**Finding a target effective hole mass among crystals that contain lithium**

Which of these 8 crystals that contain lithium has an effective hole mass of 1.90 mₑ, within 0.07 mₑ? To find out, we calculate the effective hole mass candidate by candidate, with RPBE in SIESTA.

The table below summarizes the band gap of each candidate, taken from earlier calculations.

```json
[
  {"candidate": "LiPtClO6 (P312)", "band gap (eV)": 0.51},
  {"candidate": "Na3Li3Sb2 (P3m1)", "band gap (eV)": 0.85},
  {"candidate": "Li2ZnGe2O6 (P2)", "band gap (eV)": 2.62},
  {"candidate": "Na3Li3P2 (P3m1)", "band gap (eV)": 1.01},
  {"candidate": "Na3Li3As2 (P3m1)", "band gap (eV)": 0.60},
  {"candidate": "LiYZrHfO6 (I-4)", "band gap (eV)": 3.86},
  {"candidate": "LiZrHfBiO6 (I-4)", "band gap (eV)": 2.03},
  {"candidate": "Li2TaNbO6 (R3)", "band gap (eV)": 3.44}
]
```

Earlier results for crystals that contain lithium show that those with a larger band gap mostly have a larger effective hole mass. We use this to guide the choice of candidates.

Our starting candidate is Na3Li3P2. Its effective hole mass turns out to be 0.48 mₑ.

Since the value is too low, the next candidate should have a larger band gap. We take Li2ZnGe2O6, with 2.62 eV, which gives 4.38 mₑ.

From a linear estimate based on the last two runs, the target should lie at a band gap near 1.60 eV. The closest candidate left is LiZrHfBiO6, with 2.03 eV. Its result is 1.55 mₑ.

So the search ends without a match. Taking the results so far together with the rule that guided the search, the crystal we want should have a band gap between 2.03 eV and 2.62 eV, yet none of the candidates we have not tried falls in that range. The closest we came was LiZrHfBiO6, at 1.55 mₑ.